To find a crystal with an effective hole mass of 1.08 mₑ, within 0.07 mₑ, among 11 crystals of two elements, the candidates are calculated successively with PBE+D3(BJ) in CP2K 2026.2.

The minimum direct gap of each candidate is known from earlier calculations and is listed below.

| candidate | structure | minimum direct gap (eV) |
|---|---|---|
| Mg3As2 | P-3m1 | 0.88 |
| Al2O3 | R-3 | 5.86 |
| P2Se3 | Pnma | 0.77 |
| GaP | R-3m | 1.19 |
| GeS2 | P3_221 | 1.83 |
| P2S3 | Pnma | 0.83 |
| PbO | P4/nmm | 2.00 |
| Na2Te | antifluorite | 2.16 |
| Ga2S3 | Cc | 1.68 |
| Al2S3 | Cc | 2.90 |
| GaAs | zinc blende | 0.32 |

The choice is guided by a trend in earlier results for crystals of two elements: those with a larger minimum direct gap mostly show a larger effective hole mass. The search begins with GaP, whose effective hole mass is calculated to be 0.21 mₑ. This result is too low, so a crystal with a larger minimum direct gap is taken next: Na2Te, with a minimum direct gap of 2.16 eV. It gives 0.63 mₑ. A straight line through the last two results places the target at a minimum direct gap of about 3.20 eV. Of the remaining candidates, Al2S3 comes closest, with 2.90 eV, and gives 1.36 mₑ. On the basis of the results obtained so far and the criterion that guided the search, the desired crystal would be expected to have a minimum direct gap between 2.16 eV and 2.90 eV. None of the remaining candidates falls within this interval, and the search therefore ends without a match. The closest result was that of Al2S3, at 1.36 mₑ.